## Picking one of the crystals of space group P4/mmm that contain silver by its elastic constant C12

Which of 15 crystals of space group P4/mmm that contain silver has an elastic constant C12 of 53.5 GPa, within 6.0 GPa? We calculate the elastic constant C12 with PBEsol in VASP, one candidate at a time. Earlier calculations give the formation energy of each candidate. Here they are.

| candidate | formation energy (eV/atom) |
|---|---|
| Ni4CuAgSn2 | -0.1371 |
| Y2GaAg | -0.5014 |
| NiAg2Rh | 0.3157 |
| In2AgN | 0.7086 |
| Co2NiAg | 0.3345 |
| Y3Zn2Ag | -0.3584 |
| AgPt | 0.0580 |
| NiAgRu2 | 0.5067 |
| Li5AgSO2 | -1.4137 |
| Al3NiAg2 | -0.2652 |
| Al3Ag | -0.0326 |
| RbAg3IBrCl2 | -0.6016 |
| AgPd2Sn | -0.3738 |
| Co2AgW | 0.4272 |
| InAgO | -0.2608 |

To choose, we use what earlier results show for crystals of space group P4/mmm that contain silver. Those with a higher formation energy mostly have a higher elastic constant C12 as well.

1. We start with RbAg3IBrCl2. The result is 32.5 GPa.
2. We are below the target. So we look for a higher formation energy. AgPd2Sn, at -0.3738 eV/atom, gives 107.7 GPa.
3. Draw a straight line through the last two results. It reaches the target near a formation energy of -0.5380 eV/atom. The closest remaining candidate is Y2GaAg (-0.5014 eV/atom), and it gives 51.1 GPa.

So the search ends here, after three runs. This is the crystal we wanted.